### A worked search: matching a target ionisation energy among sheets that contain germanium

Our question: among 13 sheets that contain germanium, which one has an ionisation energy of 5.07 eV, to within 0.05 eV? Each candidate is calculated separately with HSE06 in VASP. The structures used here were relaxed beforehand with rev-vdW-DF2, another method. Earlier calculations give the band gap for every candidate, as shown in the following table.

| candidate | form | band gap (eV) |
|---|---|---|
| Ge2TeSe | single layer | 0.91 |
| Sc2Ge2S5 | 2 layers | 1.42 |
| GeSnS3 | 2 layers | 2.35 |
| Ge2BiSbSe5 | turned 180°, Se over Sb | 0.69 |
| GePbPBr | 2 layers | 1.06 |
| La2GeI2 | single layer | 0.74 |
| Sc2Ge2Se5 | 2 layers | 1.27 |
| GeS | 2 layers | 2.14 |
| GeTe | single layer | 0.53 |
| GeBi2Te4 | 2 layers | 0.99 |
| Ge3SnSe4 | 2 layers | 1.32 |
| GeC | 5 layers | 1.20 |
| GeSb2Te4 | 2 layers | 0.62 |

A useful pattern from earlier results: among sheets that contain germanium, a larger band gap mostly comes with a higher ionisation energy. We will use this as a guide.

First up is GePbPBr, for which we obtain 5.52 eV. The result is above the target. Following the rule of thumb, we move to a smaller band gap and choose GeSb2Te4 (0.62 eV), which gives 4.75 eV. From a linear estimate through the last two points, the target lay near a band gap of 0.80 eV. The nearest candidate left was La2GeI2, with 0.74 eV. Its result was 5.09 eV. This is within the tolerance of the target, so this crystal is the one we were looking for.